Which of the crystals of space group P-6m2 has the wanted shear modulus

There are 9 crystals of space group P-6m2 to choose from. We look for one with a shear modulus of 29 GPa, within 5 GPa, calculating one candidate at a time with PBEsol in VASP. The volume per atom of each candidate has been calculated before. The table that follows reports these results.

| candidate | volume per atom (Å³) |
|---|---|
| CuIr3 | 13.6 |
| CsSn2AsBr2 | 32.4 |
| MgZnO2 | 11.2 |
| ScAlBi2O6 | 13.7 |
| BaAgAs | 26.8 |
| Pt3Ru3W2 | 14.4 |
| CsSr2AsI2 | 39.5 |
| Ca2BrCl3 | 34.3 |
| NbAlMoC | 13.7 |

Among crystals of space group P-6m2, a larger volume per atom has in earlier results mostly gone together with a lower shear modulus. The search draws on this tendency.

Starting with Ca2BrCl3, we obtain 7 GPa.

Too low a result points to a crystal with a smaller volume per atom. The choice is CsSn2AsBr2, with 32.4 Å³. It yields 13 GPa.

A linear estimate gives a volume per atom of about 27.3 Å³ for the target. Of the candidates left, BaAgAs lies closest, at 26.8 Å³. It gives 31 GPa.

The tolerance is satisfied. The search ends with this crystal.